Which strain along [110] under uniaxial stress gives Ni3Si (Cu3Au type) the wanted density

The question for Ni3Si (Cu3Au type) is which strain along [110] under uniaxial stress gives a density of 8.267 g/cm³ within 0.004 g/cm³. Runs with PBEsol in Quantum ESPRESSO settle it. Calculations can be done at -2.4, -1.6, -0.8 and 0 % only, which sets the resolution of the answer.

At 0 %, the first result is 8.181 g/cm³. The current result is too low, and stretching a crystal usually lowers its density. The search accordingly continues with −0.8 % and obtains 8.208 g/cm³. Drawing a straight line through the last two points gives about −2.55 %. The nearest setting we can use, −2.4 %, yields 8.268 g/cm³. The result is close enough to 8.267 g/cm³, and no further runs are needed.